Which shear strain between [001] and [110] gives InP (zinc blende) a mean nearest-neighbour distance of 2.581 Å, within 0.001 Å? Runs with GFN1-xTB in tblite settle the question. Calculations are available only at the following settings: 0, +1.8, +3.6 and +5.4 %.

Starting at 0 %, the value comes out as 2.587 Å.

Because the first setting lay at the limit of the range and the value came out too high, only one side is left to search. The run at +1.8 % gives 2.581 Å. The target of 2.581 Å is thus met within the tolerance, and the search stops here.